The net spin moment per atom should be 2.38 μB, within 0.05 μB. Candidates: 11 films with (001) faces that contain iron, calculated in turn with PBE in VASP 6.6.1. All geometries come from a prior relaxation with PBEsol.

Each candidate's density of states near the Fermi level is already known from earlier calculations, as listed below.

| candidate | crystal structure | film | DOS within 0.2 eV of the Fermi level (states/eV per atom) |
|---|---|---|---|
| Fe7Mo2(001) | – | 13 Å, Mo at the surface | 1.01 |
| FeCo2Pt(001) | – | 9 Å, Fe at the surface | 0.95 |
| CrFe2MoSi4(001) | – | 9 Å, Cr at the surface | 0.72 |
| FeOsMoB4(001) | – | 12 Å, Os at the surface | 0.47 |
| Ta2Fe7(001) | – | 13 Å, Ta at the surface | 1.03 |
| FeCo2Ru(001) | – | 8 Å, Ru at the surface | 1.03 |
| FeB(001) | Pnma | 4.0 Å | 0.39 |
| Fe(001) | bcc | 12.9 Å | 1.16 |
| FeCo3(001) | – | 14 Å, Fe at the surface | 1.16 |
| Cd3Fe2O5(001) | – | 12 Å, Fe at the surface | 0.82 |
| FeF2(001) | rutile | 4.2 Å | 0.71 |

For films with (001) faces that contain iron, earlier results link density of states near the Fermi level and net spin moment per atom: where the density of states near the Fermi level is higher, the net spin moment per atom is mostly larger as well. This sets the order of the search.

Starting with FeOsMoB4(001): 0.08 μB. Too low, so a crystal with a higher density of states near the Fermi level is next: Fe(001) (density of states near the Fermi level 1.16 states/eV per atom). It gives 2.36 μB. The result is close enough to 2.38 μB, and the search ends with this crystal.